Using the unnamed code with rVV10, I looked for the pressure at which the lattice parameter c of CrMoSe6 (Pm) came to 5.913 Å, allowing a deviation of 0.010 Å. Only the settings 0, 1.5, 3 and 4.5 GPa were available for runs, so I could not check anything in between.

My first run was at 0 GPa. It gave 6.179 Å.

Since pressure usually shortens the lattice parameters and the current value was too high, the next run went to 3 GPa. That run gave 5.964 Å.

Right direction, not far enough. The next run, further along at 4.5 GPa, gave 5.910 Å.

That was within the tolerance of the target, so the search stopped there.

If one interpolates between the runs, 5.913 Å exactly would fall at about 4.42 GPa.